## Searching crystals that contain magnesium for a given Young's modulus

The aim is to find, among 12 crystals that contain magnesium, a crystal whose Young's modulus is 53.0 GPa, to within 4.0 GPa. Candidates are calculated one after the other using LDA in SIESTA.

From earlier calculations, the candidates have the following values of volume per atom.

| candidate | volume per atom (Å³) |
|---|---|
| Mg4SiSnO8 (F-43m) | 10.2 |
| Mg2CdBi2 (P-3m1) | 27.6 |
| MgCdSe2 (I-42d) | 26.2 |
| Mg3Sb2 (P-3m1) | 25.4 |
| Mg8Si3Ge (Pm-3m) | 20.9 |
| LiMgPtSn (F-43m) | 16.2 |
| MgTe (wurtzite) | 32.9 |
| MgCd2F6 (P-3m1) | 11.6 |
| MgS (rock salt) | 17.1 |
| Mg8SiGe3 (Pm-3m) | 21.0 |
| MgAgF3 (cubic perovskite) | 11.3 |
| MgSn3O4 (Pmm2) | 16.9 |

In earlier results for crystals that contain magnesium, the ones with a larger volume per atom mostly had a lower Young's modulus. This serves as a guide for the search.

The search starts with Mg4SiSnO8, which gives 212.9 GPa.

Since the result is above the target, a crystal with a larger volume per atom comes next. MgTe, at 32.9 Å³, gives 32.7 GPa.

A straight line through the last two results puts the target at a volume per atom of about 30.3 Å³. Of the candidates left, Mg2CdBi2 comes nearest, at 27.6 Å³, and gives 20.7 GPa.

Mg2CdBi2 breaks the rule of thumb, moving away from the target. So the volume per atom is only a rough guide, and the search goes on from here. Since the result is below the target, a crystal with a smaller volume per atom comes next. Mg3Sb2, at 25.4 Å³, gives 54.1 GPa.

That matches 53.0 GPa within the tolerance, so this crystal is the one sought, found after four runs.